Finding a crystal with a chosen bulk modulus among crystals of space group Pmm2

Using UPET 0.3.1 with PET-OMat-S, we calculate the bulk modulus of one candidate at a time until one of the 12 crystals of space group Pmm2 comes within 6.0 GPa of 26.6 GPa.

From earlier calculations we already know the volume per atom of every candidate. These values are collected in the following table.

| candidate | volume per atom (Å³) |
|---|---|
| LiScTeS | 22.718 |
| FeCoNi | 11.064 |
| GaInBiP | 29.702 |
| Ni6PtRu | 11.868 |
| Ag5AuSn2 | 19.433 |
| TaNbMo2P4 | 15.277 |
| Sr2Al2GaGe | 26.467 |
| Hf3Ta5N8 | 11.052 |
| CdHgSeS | 28.418 |
| Ca2Mg2As2IBr | 35.416 |
| Ti2V3Mo3 | 15.073 |
| NiCu4Ag3 | 13.890 |

For crystals of space group Pmm2, earlier results give a useful rule: the volume per atom and the bulk modulus mostly move in opposite directions, so a larger volume per atom points to a lower bulk modulus. We let this guide the search.

We start with LiScTeS. Its bulk modulus is 50.3 GPa.

That is too high, so we turn to a crystal with a larger volume per atom: Sr2Al2GaGe, with 26.467 Å³. It gives 44.2 GPa.

To bring the result down, we pick a crystal with a larger volume per atom, namely CdHgSeS at 28.418 Å³. The calculation gives 46.5 GPa.

The result for CdHgSeS moved away from the target, against the rule of thumb. So volume per atom is not all that counts, and we carry on with the search. Since we are above the target, we move to a larger volume per atom. The candidate is GaInBiP (29.702 Å³), and it gives 43.7 GPa.

Since we are above the target, we move to a larger volume per atom. The candidate is Ca2Mg2As2IBr (35.416 Å³), and it gives 23.4 GPa.

With 23.4 GPa, Ca2Mg2As2IBr is within range of 26.6 GPa. The search took five runs.